The question is which biaxial strain in the (010) plane gives MgCd5S6 (Cm) a mean nearest-neighbour distance of 2.495 Å, allowing 0.001 Å. It is settled by r2SCAN calculations in the unnamed plane-wave code. The data cover the settings -3.6, -2.4, -1.2 and 0 % and no others.

A first calculation at 0 % returns 2.505 Å. So far the result is too high, and stretching a crystal usually moves its atoms apart. The search therefore moves to -1.2 %, which gives 2.494 Å. That result meets the target of 2.495 Å within the tolerance, so no further runs are needed.